Volume per atom and the pressure of Zr (fcc)

We search for the volume per atom that brings the pressure of Zr (fcc) to -3.0 GPa within 1.0 GPa, using revPBE in VASP 6.6.1. We can run calculations only at 20.805, 21.751, 22.697, 23.228, 23.642, 24.588, 25.534 and 26.479 Å³.

The search begins at 20.805 Å³, which gives 13.7 GPa.
The current result is too high, and a smaller volume means a higher pressure. The search therefore tries 23.228 Å³ next and obtains 1.7 GPa.
A linear estimate from the last two results points to roughly 24.18 Å³, so the next run goes to 24.588 Å³, the closest available setting, and returns -3.0 GPa.
That meets the target of -3.0 GPa within the tolerance, and the search stops.